Among 11 crystals of two elements, which one has an effective hole mass of 1.17 mₑ (within 0.05 mₑ)? We compute candidates singly with r2SCAN in VASP. Earlier calculations supply the band gap for all candidates. We list them in the table below.

| candidate | structure | band gap (eV) |
|---|---|---|
| Bi2O3 | P2_1/c | 2.7 |
| SiGe2 | Imma | 0.6 |
| TlCl | CsCl type | 2.5 |
| GaSb | zinc blende | 0.4 |
| CsO | Immm | 2.1 |
| HfO2 | fluorite | 4.4 |
| Mg2Ge | antifluorite | 0.4 |
| Si5Sn | Imm2 | 0.5 |
| RbTe | Pbam | 1.1 |
| Li3P | P6_3/mmc | 1.1 |
| MgCl2 | rutile | 5.6 |

We let earlier results guide the choice: for crystals of two elements, the effective hole mass is mostly larger where the band gap is larger.

The first candidate is Mg2Ge, and its effective hole mass comes out as 0.20 mₑ. That is too low, so we take a crystal with a larger band gap: Bi2O3, with 2.7 eV. It gives 1.19 mₑ. With this the target 1.17 mₑ is reached, and this crystal is our answer. The search uses two runs.